We look for a maximum zone-centre phonon frequency without LO shift of 1489.43 cm⁻¹, within 50.00 cm⁻¹, among 11 crystals of space group I4/mmm. The candidates are calculated one after the other with rev-vdW-DF2, run in CP2K. We start from what is known. The following table lists the mean atomic mass of each candidate.

| candidate | mean atomic mass (u) |
|---|---|
| Cs2CdSnBr2Cl4 | 80 |
| NiCu2 | 62 |
| V2W | 95 |
| CaN2 | 23 |
| WSi2 | 80 |
| Hg5Te4Se | 159 |
| Sn5Te4Se | 118 |
| CdHg2 | 171 |
| SrN2 | 39 |
| MoSi2 | 51 |
| TaPt2 | 190 |

We can make use of earlier results for crystals of space group I4/mmm. In those, the mean atomic mass and the maximum zone-centre phonon frequency without LO shift mostly move in opposite directions, so a higher mean atomic mass points to a lower maximum zone-centre phonon frequency without LO shift.

We begin with Sn5Te4Se. Its maximum zone-centre phonon frequency without LO shift comes out as 124.66 cm⁻¹.

That is too low, so next we pick a crystal with a lower mean atomic mass: CaN2, at 23 u. It gives 1498.67 cm⁻¹.

That is close enough to 1489.43 cm⁻¹, and the search ends with this crystal.